One at a time, 11 crystals that contain indium are calculated with PBEsol in the unnamed code until one shows a mean nearest-neighbour distance of 2.55 Å, within 0.02 Å. For every candidate the mean atomic mass is already known, as listed below.

| candidate | mean atomic mass (u) |
|---|---|
| Ga2In5As7 (R3m) | 88.4 |
| InTlS2 (I4/mcm) | 95.8 |
| Cs2InTlF6 (Fm-3m) | 69.9 |
| AlGaIn4As6 (P3m1) | 83.8 |
| In2TeS (Ima2) | 97.3 |
| InCu (P4/nmm) | 89.2 |
| InAg2Sn (P3m1) | 112.3 |
| Sr2VInS6 (Pmm2) | 53.3 |
| InCuSn2 (P-6m2) | 103.9 |
| RbInTe2 (I4/mcm) | 113.9 |
| In2Ag2TeSe3 (C2) | 101.2 |

For crystals that contain indium, earlier results indicate that the mean nearest-neighbour distance is mostly larger where the mean atomic mass is higher. The search uses this as a guide.

1. Calculated first, Cs2InTlF6 gives 2.39 Å.
2. The value falls short, so the choice falls on a higher mean atomic mass: AlGaIn4As6 (83.8 u) yields 2.55 Å.

The crystal thus meets the target within the tolerance, and the search ended.